This section finds, by r2SCAN calculations in the unnamed code, the share of Te replaced by S at which the mean nearest-neighbour distance of ZnCd2Te3 (C2) comes within 0.0200 Å of 2.7260 Å. Calculations are available only at 0, 16.7, 50, 83.3 and 100 %.

Starting at 50 %, the value obtained is 2.5289 Å. This is too low. The direction of the dependence is not yet known, so a second run is made at 100 %. It gives 2.4225 Å. The change went against the target, so the next setting, 0 %, lies on the other side. It gives 2.7290 Å. This is within the tolerance of the target, and the search ends.